Finding the biaxial strain in the (001) plane that gives SrCaTi2O6 (I-42m) a chosen volume per atom

The question is which biaxial strain in the (001) plane brings the volume per atom of SrCaTi2O6 (I-42m) to 11.462 Å³, within 0.030 Å³. Calculations with rigid-ion Morse in LAMMPS 22 Jul 2025 answer it. The available settings are -4.5, -3, -1.5 and 0 %. No others can be run.

The first run, at -3 %, gives 11.356 Å³. So far the result is too low. Since stretching a crystal usually gives it more volume, the next setting is -1.5 %. It gave 11.525 Å³. Settings -3 % and -1.5 % are neighbours. Their results enclose 11.462 Å³. Neither is within the tolerance. The nearest result belongs to -1.5 %: 11.525 Å³. A linear estimate gives about -2.1 %.